We search 13 crystals of two elements for a transverse speed of sound of 4.707 km/s. The tolerance is 0.100 km/s. Candidates are calculated one at a time with HSE06 in the unnamed code. Previous calculations already give one property for each candidate. That property is the mean nearest-neighbour distance. The table shows it.

| candidate | structure | mean nearest-neighbour distance (Å) |
|---|---|---|
| RuGe2 | I4/mcm | 2.54 |
| NbO2 | I4_1/a | 1.95 |
| Zn2Sn | antifluorite | 2.78 |
| IrGe | Pnma | 2.47 |
| PtPb | NiAs type | 2.80 |
| GeO2 | I-42d | 1.74 |
| Cr2N | P-31m | 1.89 |
| PtPb2 | fluorite | 2.92 |
| CdTe | R3m | 2.84 |
| WSi2 | I4/mmm | 2.58 |
| TiNi3 | Cu3Au type | 2.52 |
| MgS | wurtzite | 2.45 |
| Al2Ru | Cmcm | 2.55 |

The trend holds within crystals of two elements. Earlier results link a larger mean nearest-neighbour distance to a lower transverse speed of sound in most cases. So the mean nearest-neighbour distance guides the choice.

1. The search begins with PtPb, which gives 1.530 km/s.
2. The last result is too low. So the next candidate has a smaller mean nearest-neighbour distance: Cr2N, at 1.89 Å. It gives 4.696 km/s.

Cr2N gives 4.696 km/s, close enough to 4.707 km/s. We stop here, after two runs.